### Search over biaxial strain in the (001) plane for a set density in Ti3SiO8 (C2/m)

Question: which biaxial strain in the (001) plane brings the density of Ti3SiO8 (C2/m) to 4.09 g/cm³, within 0.01 g/cm³? Method: PBE in VASP 6.6.1. Only -0.8, 0, +0.8 and +1.6 % can be used as settings.

At 0 %, the first result is 4.15 g/cm³. The value so far is too high. It is known that stretching a crystal usually lowers its density. The next setting is therefore +1.6 %. It gives 4.09 g/cm³. This lies close enough to the target of 4.09 g/cm³. The search stops after two runs.